**Search over biaxial strain in the (001) plane for a target mean nearest-neighbour distance of Be5Al4Fe2 (C2/m)**

Wanted is the biaxial strain in the (001) plane at which the mean nearest-neighbour distance of Be5Al4Fe2 (C2/m) comes to 2.2506 Å, give or take 0.0030 Å. The answer comes from calculations with PBE in VASP. The available settings are limited to -3.6, -2.4, -1.2 and 0 %.

The first run is at 0 % and gives 2.3064 Å. So far the value is too high. It is known that stretching a crystal usually moves its atoms apart. This points to -1.2 % as the next setting. The result is 2.2886 Å. Joined by a straight line, the last two runs reach the target at about -3.8 %. So the next run is at -3.6 %, the nearest setting available. It gives 2.2519 Å. This matches the target of 2.2506 Å within the tolerance. The search stops here.